### Search of crystals of space group I-42m for a crystal of given formation energy

Question: which of 10 crystals of space group I-42m reaches a formation energy of -0.641 eV/atom, within 0.100 eV/atom? I compute candidates one by one using PBEsol in VASP. I start from the mean nearest-neighbour distances of the candidates, which earlier calculations provide:

| candidate | mean nearest-neighbour distance (Å) |
|---|---|
| LaAl2BiO6 | 2.02 |
| TiAu4S4 | 2.41 |
| In4SbAsP2 | 2.61 |
| ZrHfNb2O8 | 2.05 |
| BaHfAl2O6 | 2.02 |
| BaAg2GeSe4 | 2.56 |
| Cu2AgSbS4 | 2.32 |
| Cu2HgSnO4 | 2.06 |
| SrTi2SnO6 | 2.08 |
| Zn2GaCuTe4 | 2.58 |

Guide for the choice: in earlier results for crystals of space group I-42m, crystals with a larger mean nearest-neighbour distance have mostly had a higher formation energy. I start with Zn2GaCuTe4, which gives -0.316 eV/atom. Above the target, so the next candidate should have a smaller mean nearest-neighbour distance. BaAg2GeSe4, at 2.56 Å, gives -0.693 eV/atom. That puts it within the tolerance of the target, so this is the crystal sought, found after two runs.